The bulk modulus of crystals of two elements and selection of a candidate with the target value

A crystal with a bulk modulus of 236.83 GPa, within 10.00 GPa, was searched for among 16 crystals of two elements. To this end, the bulk modulus was computed with GPAW 26.7.0, using LDA, for one candidate at a time.

The following table lists the candidates together with their mean nearest-neighbour distance, taken from earlier calculations.

```
candidate    structure  mean nearest-neighbour distance (Å)
TaB2            P6/mmm                                 1.98
CaIn         CsCl type                                 3.23
InRh         CsCl type                                 2.74
BAs           wurtzite                                 2.05
TaW2            I4/mmm                                 2.72
WC         zinc blende                                 2.00
RuSi             P2_13                                 2.37
HfSe2        CdI2 type                                 2.64
ScSb         rock salt                                 2.87
SeS3             Im-3m                                 2.59
HgS           wurtzite                                 2.52
Cd3Ni       Cu3Au type                                 2.85
ScBi         rock salt                                 2.94
LuPd3       Cu3Au type                                 2.81
HfO2          fluorite                                 2.16
Li2Pt           P6/mmm                                 2.46
```

Earlier results for crystals of two elements show that those with a larger mean nearest-neighbour distance mostly have a lower bulk modulus. This trend was used to guide the choice of candidates. The calculation for InRh, chosen as the first candidate, yielded 187.51 GPa. A crystal with a smaller mean nearest-neighbour distance was required, since the result was too low. For SeS3, with 2.59 Å, the calculation yielded 98.08 GPa. Contrary to expectation, the value obtained for SeS3 lies further from the target, showing that the mean nearest-neighbour distance alone does not govern the outcome. The search was continued. As the value was too low, HfO2 was taken next because of its smaller mean nearest-neighbour distance of 2.16 Å. A value of 289.14 GPa was obtained. A straight line through the last two results put the target at a mean nearest-neighbour distance of about 2.28 Å. Of the candidates left, RuSi came nearest, at 2.37 Å, and gave 236.78 GPa. Since this result lies within the tolerance, the search was concluded with this crystal.